## Controlling the band gap of Al4Ga3InN8 (Cm) with the strain along [001] under uniaxial stress

Using VASP 6.6.1 with r2SCAN, we search for the strain along [001] under uniaxial stress at which the band gap of Al4Ga3InN8 (Cm) equals 2.513 eV to within 0.004 eV. Calculations can be run only at the settings 0, +0.5, +1 and +1.5 %.

We start with 0 % and obtain 2.570 eV. Too high at the first, end-of-range setting. That leaves settings on one side only. The next, +0.5 %, gives 2.543 eV. If we draw a straight line through the last two results, it meets the target near +1.06 %. We therefore run at +1 %, the closest available setting, and obtain 2.515 eV. Since this falls within the tolerance, the search ends after three runs.

The following table gathers every run discussed so far, listed in the order in which they were performed.

| strain (%) | band gap (eV) |
|---|---|
| 0 | 2.570 |
| 0.5 | 2.543 |
| 1 | 2.515 |